Which of 10 crystals that contain thallium reaches a band gap of 2.84 eV, within 0.07 eV? To answer this, I computed the band gap of one candidate at a time with LDA in the unnamed code.

The candidates and their known mean atomic masses are shown in the table below.

| candidate | structure | mean atomic mass (u) |
|---|---|---|
| TlCl | CsCl type | 119.91 |
| TlBr | CsCl type | 142.14 |
| TlF | Pbcm | 111.69 |
| Tl2Te | antifluorite | 178.79 |
| Tl2O | R-3m | 141.59 |
| TlPt | P6/mmm | 199.73 |
| Tl4HgI6 | P4/mnc | 161.77 |
| SrTl | CsCl type | 146.00 |
| TlCl | rock salt | 119.91 |
| TlAsS2 | P2_1/c | 85.86 |

Among crystals that contain thallium, a higher mean atomic mass has in earlier calculations mostly gone together with a smaller band gap, and I relied on this to choose the next candidate. My first calculation was for Tl2Te, giving 0.79 eV. With the result too low, I selected TlF, which has a lower mean atomic mass of 111.69 u. It yielded 2.83 eV. The crystal thus meets the criterion, and the search was complete after two runs.